Target: a minimum direct gap of 2.58 eV for AlGaAsP (Pmm2), within 0.01 eV. The setting varied is strain along [010] under uniaxial stress, and each run uses PBE0@PBE in GPAW 26.7.0. The crystal structures had been relaxed beforehand with PBEsol. Calculations are restricted to -2.4, -1.6, -0.8 and 0 %, with no values in between.

First run: 2.74 eV at −0.8 %. The value is too high. With only one run the direction is unknown, so a second run follows at −2.4 %, giving 2.58 eV. The result is close enough to the target, and no further runs are needed.